In this exercise we ask at which biaxial strain in the (110) plane the phonon-limited electron mobility at 300 K of SnO2 (rutile) reaches 409.19 cm²/(V s), within 4.00 cm²/(V s). We answer the question with r2SCAN calculations in VASP. Mobilities combine HSE06 bands (VASP) with GGA electron–phonon couplings (Quantum ESPRESSO). For this task, the runs have been set up at 0, +1.2, +2.4 and +3.6 % and at no other settings.

We begin with a run at +2.4 %, which gives 436.66 cm²/(V s).

This is too high, and from a single run we cannot tell which way to go, so we make a second run at +1.2 %. It gives 409.12 cm²/(V s).

This result is within the tolerance, which completes the search.